# Searching over biaxial strain in the (100) plane for a target volume per atom in Ir3RuO8 (Immm)

For Ir3RuO8 (Immm) I wanted the biaxial strain in the (100) plane at which the volume per atom reaches 10.82 Å³, within 0.03 Å³. I searched for it with vdW-DF calculations in SIESTA. The settings are limited to -3, -2, -1 and 0 %, so any run has to use one of them.

At -3 %, the first run gave 10.72 Å³.

The current value is too low. Stretching a crystal usually gives it more volume, so I chose -2 % as the next setting. It gave 10.87 Å³.

This search ended without a match. -3 % and -2 % are next to each other among the available settings, and their results enclose 10.82 Å³, yet both fall outside the tolerance. I record -2 % as the closest, with 10.87 Å³. Interpolating linearly between them puts the target at about -2.3 %.